We look for the biaxial strain in the (111) plane that gives KBr (rock salt) a mean nearest-neighbour distance of 3.3229 Å, to within 0.0010 Å, using PBE in Quantum ESPRESSO. We can run the calculations only at -2.4, -1.6, -0.8 and 0 %.

At 0 % the calculation returns 3.3409 Å. The current value is too high. Because stretching a crystal usually moves its atoms apart, the search continues with −0.8 % and gets 3.3320 Å. The linear estimate from the last two runs points to −1.62 %. We run at −1.6 %, the closest setting we have, and get 3.3233 Å. The value is close enough to 3.3229 Å, so the search closes after three runs.